Which of 12 crystals that contain scandium has a longitudinal speed of sound of 5.24 km/s, within 0.09 km/s? I calculate the longitudinal speed of sound candidate by candidate with PET-OMat-S in UPET 0.3.1.

The table below lists the mean nearest-neighbour distance of each candidate, taken from earlier calculations.

<table>
<tr><th>candidate</th><th>structure</th><th>mean nearest-neighbour distance (Å)</th></tr>
<tr><td>ScGa2N3</td><td>P6_3mc</td><td>1.9933</td></tr>
<tr><td>ScNiSb</td><td>half-Heusler</td><td>2.6427</td></tr>
<tr><td>ScInN2</td><td>P2/m</td><td>2.2806</td></tr>
<tr><td>Sc3Al3In2N8</td><td>Pm</td><td>1.9902</td></tr>
<tr><td>ScInN2</td><td>P-4m2</td><td>2.1340</td></tr>
<tr><td>YSc3GaN5</td><td>R3m</td><td>2.2616</td></tr>
<tr><td>Sc2GaFe3</td><td>P6_3/mmc</td><td>2.5898</td></tr>
<tr><td>Sc2TiRu3</td><td>P-3m1</td><td>2.7017</td></tr>
<tr><td>Ba2ScTaO6</td><td>P4/mmm</td><td>2.1905</td></tr>
<tr><td>ScIn2N3</td><td>P-3m1</td><td>2.3091</td></tr>
<tr><td>Sc3GaN4</td><td>P4/mmm</td><td>2.1907</td></tr>
<tr><td>YScIn2N4</td><td>I-4m2</td><td>2.2860</td></tr>
</table>

Earlier results for crystals that contain scandium show that those with a larger mean nearest-neighbour distance mostly have a lower longitudinal speed of sound. I use this to guide the choice of the next candidate.

1. For the first candidate, Sc3Al3In2N8, the result is 7.19 km/s.
2. The last value is too high. I continue with ScIn2N3, whose mean nearest-neighbour distance of 2.3091 Å is larger, and get 6.54 km/s.
3. Since the result exceeds the target, I choose Sc2GaFe3, with a larger mean nearest-neighbour distance of 2.5898 Å. It yields 5.27 km/s.

This crystal is the one I was looking for, so the search ends here.